I looked for the thickness of a film with (11-20) faces at which the minimum direct gap of Mg2Zn2SeS3 (P3m1) reaches 3.617 eV, within 0.030 eV, by calculating it with r2SCANh in the unnamed plane-wave code. I took the geometries from a prior relaxation with r2SCAN. Only 3.9, 5.9, 7.9 and 9.9 Å can be used as settings.

The first run, at 5.9 Å, gives 3.775 eV. Because the result is too high and a single point gives no direction, the next run was at 7.9 Å. It yields 3.766 eV. That moved the result toward the target without reaching it, so the next run was further along, at 9.9 Å. It yields 3.623 eV. This falls within the tolerance, which ends the search after three runs.